The task is to find the biaxial strain in the (001) plane at which PtIrTe2S2 (Cm) has a volume per atom of 20.1 Å³, within 0.1 Å³. For this, calculations are made with LDA in SIESTA. The choice of settings is limited, since a run can be set up only at -0.75, 0, +0.75 and +1.5 %.

The search is started at 0 %, where 19.8 Å³ is obtained. The result obtained so far is too low. This can be corrected by using the fact that stretching a crystal usually gives it more volume. On that basis +1.5 % is chosen, giving 20.1 Å³. With 20.1 Å³ at +1.5 %, the target of 20.1 Å³ is met, after two runs in total.